## How to tune the work function of TaNbN2 (Imm2) through the thickness of a film with (100) faces

We look for the thickness of a film with (100) faces at which TaNbN2 (Imm2) has a work function of 4.29 eV. A result within 0.01 eV of this counts as a match. All runs use PBEsol in VASP. To answer this, we work with a short list of settings: 4.4, 5.9, 7.3 and 8.8 Å. No other settings can be used for the runs.

To start, we run the calculation at 4.4 Å. It gives 4.05 eV. A value that is too low at an extreme setting narrows the search a good deal: only the settings on one side are left. Following this, we move on to 7.3 Å. The calculation gives 4.29 eV. This is close enough to the target of 4.29 eV, so the search ends after two runs.